For MgZn2O3 (Imm2), the biaxial strain in the (001) plane required to bring the mean nearest-neighbour distance to 1.962 Å, within 0.001 Å, was established by a series of PBEsol calculations with Quantum ESPRESSO 7.5. The available settings are restricted to -1.6, -0.8, 0, +0.8 and +1.6 %.

The search was started at 0 %, where 1.967 Å was found.

The value obtained so far was too high. Since stretching a crystal usually moves its atoms apart, the search moved to -0.8 %, which gave 1.965 Å.

The target is reached at about -2.00 % according to a straight line through the last two results. At -1.6 %, the closest available setting, 1.962 Å was found.

This result agrees with the target within the tolerance, so that no further runs were required.

A complete list of the runs, given in the order of execution, is provided in the table below.

```
strain (%)  mean nearest-neighbour distance (Å)
0                                         1.967
-0.8                                      1.965
-1.6                                      1.962
```